The aim is the strain along [1-100] under uniaxial stress at which AlGa2In2As5 (R3m) has a transverse strain of 0.48 %, to within 0.05 %. Calculations use PBE in VASP. Only the settings -2, -1, +1 and +2 % are available for calculation, and no values in between can be run.

First, +2 %: the run gives −0.47 %. It is known that a crystal that is stretched in one direction usually shrinks across it. Because the current value is too low, the next run used −1 % and obtained 0.25 %. A linear estimate puts the target at roughly −2.0 %, so the next run is at −2 %, the closest setting. It gives 0.51 %. That result is within the tolerance, and the search stops after three runs.